From a set of 12 crystals of space group P4/mmm, a crystal with a shear modulus of 91 GPa, within 3 GPa, is to be found by successive SevenNet-l3i5 calculations with SevenNet.

Below, the candidates are given with the formation energy known from earlier calculations.

```
candidate,formation energy (eV/atom)
Mn2CrGaN,-0.364
Sr2LiAuO4,-1.871
NaTi2BiO6,-2.382
NaYSn2O6,-1.983
NaYGe2O6,-2.067
Pb2TeS,-0.402
ZnGaCu2,-0.089
Al4CoRhIr2,-0.915
Ti2MnCo,-0.464
Ni5SiAs,-0.369
Ba3Zr2HfO9,-3.281
BaSc4Si3,-0.493
```

Among crystals of space group P4/mmm, a lower shear modulus has mostly been found together with a higher formation energy in earlier work. The selection is guided accordingly. The first candidate, Ni5SiAs, yields a shear modulus of 57 GPa. As the result is too low, Sr2LiAuO4 is calculated next, its formation energy of -1.871 eV/atom being lower. It yields 44 GPa. Against the rule of thumb, Sr2LiAuO4 gives a value further from the target. The formation energy is therefore not the only relevant factor, and further candidates are examined. A lower formation energy is sought next because the value is too low, and Ba3Zr2HfO9, with a formation energy of -3.281 eV/atom, gives 92 GPa. The target of 91 GPa is thus met by this crystal, and no further candidates were examined.